**Selection from crystals of space group P4mm by longitudinal speed of sound**

Calculations with MACE-MPA-0 in MACE were made, one candidate at a time, to find which of 11 crystals of space group P4mm had a longitudinal speed of sound of 6.109 km/s within 0.200 km/s.

Each candidate's mean atomic mass, known beforehand, is given in the table below.

\begin{tabular}{lr}
\hline
candidate & mean atomic mass (u) \\
\hline
Al2CuRu & 54.6 \\
TiNbCN & 41.7 \\
NbCr2WN2 & 68.1 \\
HfTiCN & 63.1 \\
TiNbPb2O6 & 65.1 \\
TiTaNbRu9 & 102.6 \\
LaY7H8O8 & 37.4 \\
CoCu3Sb2 & 82.2 \\
BaZrAl4Au4 & 112.4 \\
MnAlCdCu & 64.5 \\
NiPdGe2 & 77.6 \\
\hline
\end{tabular}

Previous results for crystals of space group P4mm indicated that the longitudinal speed of sound mostly fell as the mean atomic mass rose, those with a higher mean atomic mass having a lower longitudinal speed of sound. The search followed this.

The calculation for BaZrAl4Au4, taken first, gave 3.502 km/s. The result was too low. Next came NiPdGe2, with a lower mean atomic mass of 77.6 u, which gave 4.007 km/s. This was too low, so a crystal with a lower mean atomic mass came next: Al2CuRu, whose mean atomic mass was 54.6 u. It gave 6.242 km/s. This crystal met the target within the tolerance, so the search ended here.